### Volume per atom of GeO2 (rutile) as a function of strain along [100] under uniaxial stress

We search for the strain along [100] under uniaxial stress that brings the volume per atom of GeO2 (rutile) to 9.625 Å³ within 0.006 Å³, using PET-OMat-S+D3(BJ) in UPET. The available runs cover -1, 0, +1 and +2 % and no settings in between.

A first calculation at 0 % returns 9.592 Å³. The current result is too low, and stretching a crystal usually gives it more volume. The search therefore tries +2 % next and obtains 9.668 Å³.

From the last two runs, a linear estimate gives about +0.9 %. The closest setting is +1 %, and it gives 9.626 Å³. That meets the target of 9.625 Å³ within the tolerance, and the search stops.